At which thickness of a film with (110) faces does the band gap of HgSe (zinc blende) reach 0.531 eV, within 0.020 eV? Calculations with PBEsol in VASP 6.6.1 answer this. Calculations are available only at 6.6, 8.8, 10.9 and 13.1 Å.

The first run is made at 6.6 Å. The result is 0.660 eV. A result that is too high at an extreme setting leaves settings on one side only. The search therefore continued with 8.8 Å. This run gave 0.536 eV. This is within the tolerance, and the search ended.